Sought: the strain along [001] under uniaxial stress at which IrO2 (rutile) has a volume per atom of 10.863 Å³, within 0.010 Å³. Calculations with optB88-vdW in VASP. Only the settings -3, -1.5, 0, +1.5 and +3 % are available for runs.

Starting at 0 %, the result is 10.956 Å³.

The value so far is too high. Since stretching a crystal usually gives it more volume, the next setting is -3 %, which gives 10.867 Å³. That matches 10.863 Å³ within tolerance, and the search stops here, after two runs.